The strain along [100] under uniaxial stress at which TiSiGe (F222) reaches a target uniaxial stress

Calculations with CHGNet 0.3.0 in the chgnet package were used to find the strain along [100] under uniaxial stress at which TiSiGe (F222) has a uniaxial stress of 1.441 GPa, within 0.300 GPa. The calculations are limited to -3, -1.5, +1.5 and +3 %.

A first calculation at -3 % yielded -3.077 GPa.

So far the result is too low. It is known that more stretching needs more tensile stress. The search therefore moves to +1.5 %. There the value is 1.314 GPa. This meets the tolerance. In total, the search required two runs.